Sifting through crystals of space group I-4 for a given electronic permittivity

Calculations with r2SCAN+D3(BJ) in the unnamed plane-wave code are made one candidate at a time, to find which of 8 crystals of space group I-4 has an electronic permittivity of 5.651, within 0.050.

Earlier calculations already give the band gap of each candidate, as the table shows.

| candidate | band gap (eV) |
|---|---|
| Cd2SiGeN4 | 1.759 |
| CaMgAlAgS4 | 2.736 |
| Ba2SiGeN4 | 2.807 |
| Mg2SiGeN4 | 4.087 |
| YScV2O8 | 2.865 |
| Sr2SiGeN4 | 4.054 |
| MgZnCd2Te4 | 1.799 |
| Ca2SiGeN4 | 4.391 |

Previous results offer a hint for crystals of space group I-4: where the band gap is larger, the electronic permittivity is mostly lower.

A calculation for Ca2SiGeN4 opens the search and yields 4.916.

To bring the value up, a crystal with a smaller band gap is chosen: YScV2O8, at 2.865 eV. It gives 5.078.

Since the value is below the target, Cd2SiGeN4 follows, its band gap of 1.759 eV being smaller. It returns 5.642.

That matches the target of 5.651, so this crystal is the one sought.